At which pressure does the lattice parameter a of Sn3PbTe4 (Pm-3m) reach 6.2775 Å, to within 0.0100 Å? Calculations with r2SCAN in VASP are used to find out. Calculations can be run only at the following settings: 0, 1.5, 3 and 6 GPa.

Starting at 6 GPa, we obtain 6.1818 Å.

As things stand the result is too low. We know that pressure usually shortens the lattice parameters, and this points towards 3 GPa. That setting gives 6.2815 Å.

This is within the tolerance of the target, and the search is complete.